## Finding the pressure that gives SiC (R3m) a chosen c-axis lattice thermal conductivity at 300 K

We want the pressure at which SiC (R3m) has a c-axis lattice thermal conductivity at 300 K of 363.94 W/(m K), within 8.00 W/(m K). To find it, runs are made with PBEsol in VASP 6.6.1. Calculations can be run only at the following settings: 0, 5, 10 and 20 GPa.

The search starts at 0 GPa. The result there is 314.89 W/(m K). With the first run already at an end of the range and its value too low, there was just one direction left to go. Moving that way to 5 GPa gave 359.51 W/(m K). That is close enough to the target to count, and the search ends here.